We seek, among 14 crystals of space group Cmc2_1, a crystal with an effective electron mass of 0.45 mₑ to within 0.06 mₑ. Each candidate is calculated in turn with r2SCAN, using the unnamed plane-wave code. The table below gives the band gap of every candidate, taken from earlier calculations.

| candidate | band gap (eV) |
|---|---|
| SrZnF4 | 5.14 |
| CdHg2S3 | 0.43 |
| Si2N2O | 5.61 |
| Ag5PS4 | 1.16 |
| Si2Ge3Sn | 0.49 |
| Sr2YInTe5 | 1.27 |
| Mg2CdSeS2 | 2.95 |
| Sr2ZnAsP | 0.91 |
| TaVO4 | 1.69 |
| Ba2MgAs2 | 1.21 |
| Li2PNO2 | 6.53 |
| Ti2SN2 | 1.57 |
| LuTaO4 | 4.04 |
| Ga2BP3 | 1.42 |

Among crystals of space group Cmc2_1, a larger band gap has mostly gone together with a larger effective electron mass in earlier results. The search makes use of this tendency.

For the first candidate, Li2PNO2, the effective electron mass is found to be 0.58 mₑ.

As the last result is too high, we move to Si2N2O, whose band gap is smaller at 5.61 eV, and obtain 0.46 mₑ.

This is the crystal that was sought, and the search ends here.